What thickness of a film with (100) faces puts the surface energy of VO2 (rutile) at 0.546 J/m²? Within 0.002 J/m² is good enough. We try settings one by one with PBE in SIESTA 5.4.2. Runs are possible at 4.6, 6.9, 9.2 and 11.5 Å. That's the full list.

Let's begin at 6.9 Å. We get 0.629 J/m².

We're above the target. Which way to move? One run can't say. So we try 9.2 Å, and get 0.550 J/m².

The value moved toward the target but stopped short. So we try 11.5 Å, further along. It gives 0.546 J/m².

0.546 J/m² at 11.5 Å. That's close enough to 0.546 J/m², and we stop after three runs.